**The formation energy of crystals of space group Pmm2 and the search for a match**

Calculations with PBE, run in VASP 6.6.1, are used here to find which of 12 crystals of space group Pmm2 has a formation energy of -0.6688 eV/atom, within a tolerance of 0.1000 eV/atom, testing one candidate at a time.

For each of the candidates, the mean nearest-neighbour distance is known from previous calculations:

| candidate | mean nearest-neighbour distance (Å) |
|---|---|
| ZrTaSi2 | 2.67 |
| Sc2Zn4CoPb4 | 2.83 |
| CuAgGeO3 | 1.93 |
| YScIn2N4 | 2.32 |
| AlInBiAs | 2.65 |
| MnCoNi3Pt3 | 2.61 |
| ZrTiTa2Si4 | 2.63 |
| Sr2ScNbO6 | 2.11 |
| AlGaInSbAs2 | 2.58 |
| KNaTaNbO6 | 2.10 |
| Zr2HfSiO8 | 1.99 |
| Al3InAs3P | 2.45 |

Earlier results for crystals of space group Pmm2 show that those with a larger mean nearest-neighbour distance mostly have a higher formation energy as well. This trend guides the choice among the candidates. For AlInBiAs, tried first, the formation energy is -0.1021 eV/atom. The result is above the target. Turning to a crystal with a smaller mean nearest-neighbour distance, we pick Al3InAs3P (2.45 Å) and get -0.4361 eV/atom. A straight line through the last two results puts the target at a mean nearest-neighbour distance of about 2.31 Å. Of the candidates left, YScIn2N4 comes nearest (2.32 Å), and it gives -0.7272 eV/atom. This result is within the tolerance, and so this crystal is the answer to the search.